**Mg3ZnO4 (Cmmm): adjusting share of Mg replaced by Ge to reach a set mean nearest-neighbour distance**

Runs with PBE in SIESTA 5.4.2 search for the share of Mg replaced by Ge that brings the mean nearest-neighbour distance of Mg3ZnO4 (Cmmm) to 2.292 Å, within 0.008 Å. At 0, 33.3, 66.7 and 100 % a run is possible, and at no other setting.

Run one: 66.7 %, giving 2.214 Å. Too low so far. With a single point the direction is unknown, so 0 % is tried next, giving 2.135 Å. Moving that way was a mistake. A run at 100 %, on the other side, yields 2.287 Å. That is within the tolerance of the target, so the search ends.